We want to find the pressure at which the volume per atom of H11C19 (P2_1/c) reaches 9.9 Å³, within 0.1 Å³. To answer this, we run calculations with PET-MAD-S 1.6+D3(BJ) in UPET. Only the settings 0, 0.5, 1 and 2 GPa are open to us for calculations.

We start at 0 GPa and obtain 10.4 Å³. So far the result is too high. We know that pressure lowers the volume per atom. This points to 0.5 GPa, which yields 9.9 Å³. This meets the target of 9.9 Å³ within the tolerance, and the search finishes after two runs.